Finding an effective electron mass match among crystals that contain iodine

Search across 14 crystals that contain iodine. Target effective electron mass: 0.287 mₑ ± 0.030 mₑ. Each candidate is run with PBEsol in VASP. For each candidate, minimum direct gap is already known from earlier calculations:

\begin{tabular}{lr}
\hline
candidate & minimum direct gap (eV) \\
\hline
MgInS2I (P2/m) & 1.331 \\
InTl2I3 (Cmmm) & 1.241 \\
MgScSe2I (I-4m2) & 1.765 \\
Cs2Ni3P2I2 (Fmm2) & 1.354 \\
K2PtI3Br (Amm2) & 1.105 \\
Cs3LiIBrCl2 (P4/mmm) & 3.435 \\
Cs2Pb2I3Cl3 (P-4m2) & 1.450 \\
CsGeI2Cl (Pmm2) & 0.671 \\
Rb5PI2 (P4/mmm) & 0.771 \\
K4PbI6 (Pbam) & 3.062 \\
CsGeI2Br (Pmm2) & 0.537 \\
LiI (wurtzite) & 4.317 \\
RbBaI3 (Pnma) & 3.546 \\
Na2SnPbI6 (P4/mmm) & 0.501 \\
\hline
\end{tabular}

Earlier results for crystals that contain iodine show that a larger minimum direct gap mostly comes with a larger effective electron mass. This guides the choice of candidate.

Run 1, MgScSe2I: 0.588 mₑ. The result is above target, so Na2SnPbI6, with a smaller minimum direct gap of 0.501 eV, is next. It gives 0.098 mₑ. From a linear estimate, the target lies at a minimum direct gap of about 0.989 eV. K2PtI3Br has 1.105 eV and yields 0.548 mₑ. The last two points, joined by a straight line, reach the target at minimum direct gap ≈ 0.755 eV. Next Rb5PI2 (0.771 eV): 0.279 mₑ. The result is close enough to 0.287 mₑ, so this crystal is the one. Search finished.